The question for CdTe (zinc blende) is at which pressure its mean nearest-neighbour distance reaches 2.774 Å, within 0.005 Å. We answer it with PET-OMat-S calculations in UPET. The calculations can only be run at the following settings: 0, 1.5, 3 and 4.5 GPa.

Our first run is at 0 GPa. It gives 2.870 Å.

As pressure usually brings the atoms closer together, and the present value is too high, the search moves towards 3 GPa. With this setting we obtain 2.800 Å.

A linear estimate based on the last two runs places the target at roughly 4.1 GPa. At 4.5 GPa, the closest setting we can use, the result is 2.775 Å.

This is within the tolerance of the target, so the search ends here.